We search 15 crystals of four elements for one with a formation energy of -0.21 eV/atom to within 0.03 eV/atom, computing each candidate in turn with BEEF-vdW in VASP 6.6.1. Earlier calculations give the volume per atom of each candidate:

```
candidate            volume per atom (Å³)
NbW2CN2 (Cm)                       10.623
Ni4WMo3Se16 (C2)                   19.969
Cu4GeSnTe6 (Cm)                    29.458
Zr10ZnCdPb6 (P-31m)                22.911
Cd2Pb2Te3Se (P3m1)                 41.189
TiZn2GeO6 (R3)                     10.354
CdCu2SnTe4 (Aem2)                  32.332
TiAlAgTe4 (I-4)                    34.266
FeCoPtMo (P4/nmm)                  13.665
V2Mo2Si7Ge (Cm)                    13.396
Hg2GeSnP4 (I-4)                    25.154
CdAu2GeS4 (Amm2)                   24.494
BaSrCu2Ge6 (Amm2)                  21.585
ZrHf2W3N6 (P3)                     11.788
Al7Co4NiPt2 (Pm)                   12.726
```

Among crystals of four elements, previous calculations indicate that those with a larger volume per atom tend to have a higher formation energy. The search uses this trend.

1. The first candidate is Al7Co4NiPt2, with a formation energy of -0.69 eV/atom.
2. To raise the result, the search moves to a larger volume per atom with BaSrCu2Ge6 (21.585 Å³), which gives -0.32 eV/atom.
3. The last two results, joined by a straight line, point to a volume per atom of roughly 24.219 Å³. CdAu2GeS4, with 24.494 Å³, is nearest among those left and returns -0.15 eV/atom.
4. A straight line through the last two results puts the target at a volume per atom of about 23.467 Å³. Of the remaining candidates, Zr10ZnCdPb6 comes nearest (22.911 Å³) and gives -0.23 eV/atom.

No further candidates need to be examined, since this crystal meets the tolerance.